**Finding a crystal with a required band gap among crystals of space group Pm that contain sulfur**

Here we search 13 crystals of space group Pm that contain sulfur for one with a band gap of 1.30 eV, accepting a deviation of 0.05 eV. The calculations, made one candidate at a time, use HSE06@PBE in GPAW. The geometry of each crystal was fixed in advance by a relaxation with PBE+D3(BJ). The table below gives the mean atomic mass of each candidate, which is known in advance.

| candidate | mean atomic mass (u) |
|---|---|
| WMoSeS3 | 75.82 |
| Ga8Se5S3 | 65.55 |
| As4Se2S2Br3Cl | 66.41 |
| Mo4Se7S | 80.72 |
| Mo4TeSe2S5 | 69.14 |
| W4SeS7 | 86.56 |
| Bi4Te3Se2S | 140.87 |
| Bi3SbTe3S3 | 122.77 |
| Al8Se5S3 | 44.18 |
| Bi2Sb6Te6Se5S | 117.05 |
| In8Se5S3 | 88.10 |
| Sb8Te3Se2S7 | 86.96 |
| Bi4SeS5 | 107.52 |

To choose among the candidates, we can draw on earlier results for crystals of space group Pm that contain sulfur. In these, crystals with a higher mean atomic mass mostly have a smaller band gap.

1. To begin with, we calculate Bi4SeS5 and find a band gap of 0.93 eV.
2. The result falls short of the target. Following the rule of thumb, we move to a lower mean atomic mass and calculate W4SeS7, whose mean atomic mass is 86.56 u. The result is 1.31 eV.

This crystal therefore meets the target of 1.30 eV, and the search is complete. It took two runs.